Using rev-vdW-DF2 in VASP 6.6.1, we went through 10 crystals of space group R-3m one candidate at a time, looking for one with an elastic constant C11 of 56.70 GPa, within 4.00 GPa. The following table collects the mean nearest-neighbour distance for each candidate, as obtained in earlier calculations.

| candidate | mean nearest-neighbour distance (Å) |
|---|---|
| NiBr2 | 2.533 |
| SnPbCl4 | 2.900 |
| ZnCl2 | 2.473 |
| As4Se3 | 2.649 |
| As | 2.558 |
| SnS2 | 2.593 |
| C | 1.424 |
| SnPbBr4 | 3.035 |
| HgCl2 | 2.708 |
| CoCl2 | 2.415 |

Earlier results for crystals of space group R-3m show that those with a larger mean nearest-neighbour distance mostly have a lower elastic constant C11, and we use this to guide the choice among them.

1. The first candidate is SnS2, with an elastic constant C11 of 120.54 GPa.
2. Being above the target, this calls for a candidate with a larger mean nearest-neighbour distance. HgCl2, at 2.708 Å, gives 41.94 GPa.
3. A straight line through the last two results puts the target at a mean nearest-neighbour distance of about 2.686 Å. Of the candidates left, As4Se3 comes nearest, with 2.649 Å, and it gives 114.32 GPa.

None of the candidates left untried has a mean nearest-neighbour distance between 2.649 Å and 2.708 Å, which is where the results and the search rule place the crystal we want. We therefore close the search without a match. Of all the crystals computed, HgCl2 came nearest, at 41.94 GPa.